**Screening films that contain copper for a target electron affinity**

In this section, 11 films that contain copper were searched for one with an electron affinity of 4.209 eV to within 0.070 eV. The runs were made one after another with PBE in Quantum ESPRESSO.

The band gap of each candidate was known from earlier calculations and is listed in the following table.

```
candidate          crystal structure                    film  band gap (eV)
CuCl(110)                zinc blende                   3.8 Å            1.4
LiCuHBr(11-20)                   R3m                   5.6 Å            2.4
InCuSeS(010)                      Cc                  12.1 Å            0.5
LaAlCu2O4(11-20)                   –  8 Å, Al at the surface            2.1
LaYCu2O4(11-20)                    –   8 Å, Y at the surface            2.2
CuAuI2(11-20)                   P3m1                   4.4 Å            1.7
GaCuS2(110)                    I-42d                   9.5 Å            1.2
SrCaCu2Sb2(11-20)              P-3m1                   4.5 Å            1.0
ZnCu2PbS4(100)                   I-4                   5.5 Å            0.7
CuAgS(010)                      Cmcm                  13.7 Å            0.5
AlInCu2Se4(11-20)              P-3m1                   5.9 Å            1.0
```

In choosing among the candidates, use was made of earlier results for films that contain copper: those with a larger band gap had mostly shown a smaller electron affinity.

The search began with LaAlCu2O4(11-20), which gave 3.229 eV.

The value lay below the target. The next candidate therefore had a smaller band gap: GaCuS2(110), with 1.2 eV, which gave 4.164 eV.

With this, the crystal in question had been found, and the search concluded.